# Finding a target density among crystals of three elements

Among 12 crystals of three elements, one is sought whose density lies within 0.100 g/cm³ of 5.000 g/cm³. Candidates are calculated one after the other, using HSE06+D3 in VASP.

The table below gives the known mean atomic mass of every candidate.

| candidate | mean atomic mass (u) |
|---|---|
| H4SeC7 (Pbca) | 13.92 |
| InSbS (C2/m) | 89.55 |
| Ca2Al2Se5 (P-3m1) | 58.78 |
| P4Se3S3 (P2_1) | 45.70 |
| AlSbCl6 (C2/m) | 45.18 |
| NbInF8 (Amm2) | 35.97 |
| La2Te2S (R-3m) | 113.02 |
| In2TeSe (P3m1) | 109.05 |
| Bi2S2O (P4/nmm) | 99.62 |
| Al2Si4O11 (P-1) | 20.13 |
| ZrSn3Se8 (P-3m1) | 89.93 |
| In8Se5S3 (Cm) | 88.10 |

Earlier results for crystals of three elements show that a higher mean atomic mass mostly goes with a higher density. This guides the choice of candidates.

Starting with Ca2Al2Se5 gives 3.754 g/cm³.

This is too low. A crystal with a higher mean atomic mass is next: In8Se5S3, with 88.10 u. It gives 5.029 g/cm³.

This crystal is the match. The search took two runs.